At what strain along [110] under uniaxial stress does the uniaxial stress of RbF (rock salt) come to −0.64 GPa, give or take 0.06 GPa? This search answers the question with PBEsol calculations run in Quantum ESPRESSO 7.5. Runs are available at -2, -1, +1 and +2 % and at no other settings.

Starting at −1 %, we get a result of −0.35 GPa.

The value obtained so far is too high. Since more stretching needs more tensile stress, the next run uses −2 %, which gives −0.66 GPa.

That is within the tolerance, and the search stops here, after two runs in total.